The goal was to identify which of 13 crystals that contain oxygen has an elastic constant C44 of 19.42 GPa to within 4.00 GPa. For this purpose, the elastic constant C44 was calculated with PBE in VASP, one candidate after another.

Values of the formation energy for all candidates are available from earlier calculations and are listed below.

```json
[
  {"candidate": "YO", "structure": "rock salt", "formation energy (eV/atom)": -2.8113},
  {"candidate": "HgWTeO6", "structure": "P-42_1m", "formation energy (eV/atom)": -1.3444},
  {"candidate": "Ga2InCuO4", "structure": "P-6m2", "formation energy (eV/atom)": -1.3722},
  {"candidate": "Sr4P2O", "structure": "I4/mmm", "formation energy (eV/atom)": -1.5515},
  {"candidate": "LiPtClO6", "structure": "P312", "formation energy (eV/atom)": -0.1766},
  {"candidate": "Rb3K3Ag2O2", "structure": "P-4m2", "formation energy (eV/atom)": -0.5668},
  {"candidate": "TiRuO4", "structure": "P-42_1m", "formation energy (eV/atom)": -1.9953},
  {"candidate": "TaInO2", "structure": "P-6m2", "formation energy (eV/atom)": -1.8357},
  {"candidate": "NaLiV2O4", "structure": "P-3m1", "formation energy (eV/atom)": -2.2604},
  {"candidate": "KSbO3", "structure": "R-3", "formation energy (eV/atom)": -1.6400},
  {"candidate": "WO2", "structure": "rutile", "formation energy (eV/atom)": -1.8592},
  {"candidate": "ZnCuO2", "structure": "P-4m2", "formation energy (eV/atom)": -0.8812},
  {"candidate": "YAsO4", "structure": "I4_1/amd", "formation energy (eV/atom)": -2.3911}
]
```

For crystals that contain oxygen, a higher formation energy has mostly been found alongside a lower elastic constant C44 in earlier results, which informed the order in which candidates were examined.

The first candidate, YAsO4, gives an elastic constant C44 of 59.35 GPa.

The value exceeds the target, and we therefore selected KSbO3, whose formation energy of -1.6400 eV/atom is higher. Its calculation gives 21.09 GPa.

The crystal thus meets the target of 19.42 GPa within the tolerance and is the one the search was aimed at.